Runs with PET-OMat-S in UPET 0.3.1 determine at which share of Sb replaced by As the lattice parameter a of Al3GaIn2Sb6 (Cm) equals 13.94 Å, within 0.06 Å. Our setup supports runs at 0, 16.7, 66.7, 83.3 and 100 % only.

A first run at 0 % returns 14.90 Å. An extreme setting gives the first value, and that value is too high. The search therefore continues on the one remaining side with 16.7 %, which returns 14.68 Å. A straight line through the last two runs reaches the target at about 73 %. The nearest available setting is 66.7 %, which gives 14.13 Å. The last two runs, joined by a straight line, point to roughly 84 %. At 83.3 %, the nearest available setting, the result is 13.98 Å. The target of 13.94 Å is met within the tolerance, so no further run is needed.